**Locating a desired band gap among crystals that contain gallium**

Among 12 crystals that contain gallium, one with a band gap of 1.573 eV, within 0.100 eV, was searched for by calculating candidates one by one with HSEsol in VASP 6.6.1. Structural relaxation had been carried out beforehand with PBE. Already known for all candidates, the mean atomic mass is shown below.

```
candidate     structure  mean atomic mass (u)
ScAlGaBN4          Aem2                  26.1
Ga2AsP            P2_13                  61.3
GaP            wurtzite                  50.3
GaSb        zinc blende                  95.7
AlGa3InAs5         Imm2                  72.6
AlGa2SbAs2         Imm2                  73.0
GaN            wurtzite                  41.9
Sc4GaN5            R-3m                  32.0
Y2GaInN4          P-42m                  52.3
GaSbN2             P3m1                  54.9
Sc3GaN4          P4/mmm                  32.6
AlGaO3               Cm                  28.9
```

Among crystals that contain gallium, a higher mean atomic mass has mostly gone with a smaller band gap in earlier results. The search was guided by this relation.

The first candidate, ScAlGaBN4, gives a band gap of 3.854 eV. Next, Ga2AsP was chosen for its higher mean atomic mass of 61.3 u, since the previous value was too high. It yields 0.322 eV. From the last two results, a straight line meets the target at a mean atomic mass of roughly 48.8 u. Among those left, GaP is nearest with 50.3 u, and its result is 2.015 eV. Following the linear estimate of about 53.2 u for the mean atomic mass, the next candidate was Y2GaInN4 (52.3 u), which yields 1.527 eV. The search among crystals stopped here, with the sought crystal identified after four runs.